The question here is at which strain along [1-100] under uniaxial stress the volume per atom of TiNiSi4 (R-3m) reaches 14.870 Å³, to within 0.006 Å³. We answer it with SevenNet-0 calculations in SevenNet. Runs were not possible at arbitrary settings. We could use -4.5, -3, -1.5 and 0 % and no others.

We begin at 0 % and obtain 14.992 Å³. The result so far is too high. Since stretching a crystal usually gives it more volume, the next setting should lie on the side that corrects this, so we ran -1.5 %, which gave 14.954 Å³. Drawing a straight line through the last two results, we expect the target near -4.8 %. We take the closest setting we can, -4.5 %, and get 14.872 Å³. That is close enough to the target of 14.870 Å³, and no further runs were needed. In total the search took three runs.